**Selecting from crystals with the zinc-blende structure by density**

Target: a density of 8.41 g/cm³ ± 0.20 g/cm³, sought among 14 crystals with the zinc-blende structure. Each candidate is a separate rev-vdW-DF2 calculation in CP2K. Each candidate's mean atomic mass, known in advance, is as follows.

| candidate | mean atomic mass (u) |
|---|---|
| TiGe | 60.25 |
| TiC | 29.94 |
| BN | 12.41 |
| MgSe | 51.64 |
| AgCl | 71.66 |
| SiGe | 50.36 |
| HfC | 95.25 |
| BAs | 42.87 |
| TaGe | 126.79 |
| ZnS | 48.72 |
| SiC | 20.05 |
| MoC | 53.98 |
| HgTe | 164.09 |
| InAs | 94.87 |

For crystals with the zinc-blende structure, earlier results link a higher mean atomic mass to a higher density in most cases, so candidates were chosen with this in mind.

1. The search begins with TiC, whose density comes out at 3.79 g/cm³.
2. To bring the value up, a candidate with a higher mean atomic mass is needed. TaGe, whose mean atomic mass is 126.79 u, gives 8.44 g/cm³.

This crystal meets the target within the tolerance, and the search finished after two runs.